We are looking among 9 crystals of space group R3m for one with a mean nearest-neighbour distance of 1.9033 Å, give or take 0.0100 Å. Candidates are calculated one by one with optB88-vdW in CP2K.

For reference, the known values of mean atomic mass are:

```
candidate,mean atomic mass (u)
Al3In2As3N2,56.34
ZnCdSe2,83.93
ZnSiS3,37.93
Ti2NbMoC4,41.58
Hf2NbMoC4,74.23
Zr2NbMoC4,52.42
LaYCF,64.71
MgGeN2,31.24
ZrPbSe3,107.07
```

For crystals of space group R3m, earlier results point to a trend: the mean atomic mass and the mean nearest-neighbour distance mostly rise together. So a higher mean atomic mass suggests a larger mean nearest-neighbour distance, and we pick accordingly.

Our first run is on ZnSiS3, which gives 2.3321 Å. Above target, so on to MgGeN2, where the mean atomic mass is lower (31.24 u). It gives 1.9035 Å. So this is the one, and the search ends here.